Finding a crystal with a chosen density of states at the Fermi level among crystals of the NiAs type

I want to find, among 11 crystals of the NiAs type, one with a density of states at the Fermi level of 0.51 states/eV per atom, within 0.02 states/eV per atom. I compute the candidates one after another with PBEsol in FLEUR. All structures used here had first been relaxed with PBE.

The mean atomic mass is already known for each candidate:

| candidate | mean atomic mass (u) |
|---|---|
| SiSn | 73 |
| AuSn | 158 |
| CoTe | 93 |
| MnSe | 67 |
| NiTe | 93 |
| MnS | 43 |
| CuSn | 91 |
| CoSn | 89 |
| CdTe | 120 |
| RhSn | 111 |
| PtSn | 157 |

Earlier results for crystals of the NiAs type show that those with a higher mean atomic mass mostly have a lower density of states at the Fermi level. I use this to guide the choice of the next candidate.

1. For the first candidate, MnS, the result is 0.68 states/eV per atom.
2. The value is above the target. I move to SiSn, whose mean atomic mass is higher (73 u), and obtain 0.51 states/eV per atom.

That matches the target of 0.51 states/eV per atom within the tolerance, and I stop after two runs.